We look for a crystal among 13 crystals of space group Fm-3m with a density of 5.45 g/cm³, to within 0.20 g/cm³. Each candidate is calculated separately, using PBE in VASP 6.6.1. We already have the mean atomic mass for all candidates, as listed here.

| candidate | mean atomic mass (u) |
|---|---|
| Zr6RuGe | 90.13 |
| MoSi3 | 45.05 |
| NaOs3 | 148.42 |
| Be7Hg | 32.96 |
| TaSi6 | 49.92 |
| Cd8H | 100.03 |
| BaNbI6 | 123.95 |
| Si6C | 25.79 |
| ZnBH6 | 10.28 |
| Ti3Br | 55.88 |
| Sc3C | 36.72 |
| Zr7Ge | 88.90 |
| Ca3H | 30.31 |

For crystals of space group Fm-3m, earlier results suggest that the density is mostly higher when the mean atomic mass is higher. The choice of candidates follows this trend.

1. First up is Zr7Ge, with a result of 6.75 g/cm³.
2. That is too high, so the next candidate has a lower mean atomic mass: Ti3Br, with 55.88 u. It gives 5.32 g/cm³.

This crystal therefore meets the target of 5.45 g/cm³, and the search is complete after two runs.